The task is to determine the number of layers that brings the minimum direct gap of SnSe2 (CdI2 type) to 0.705 eV ± 0.010 eV, by calculations with LDA in GPAW. The crystal structures were relaxed beforehand with PBE+D3(BJ). Calculations are available only at 1, 2, 3 and 5 layers.

At 3 layers, the starting point, the result is 0.796 eV. The value is above the target, but the direction of change is not yet known. At 2 layers, a second run gives 0.797 eV. That step moved away from the target, so the search turns to 5 layers, on the opposite side. The result is 0.706 eV. This meets the tolerance. The search is complete.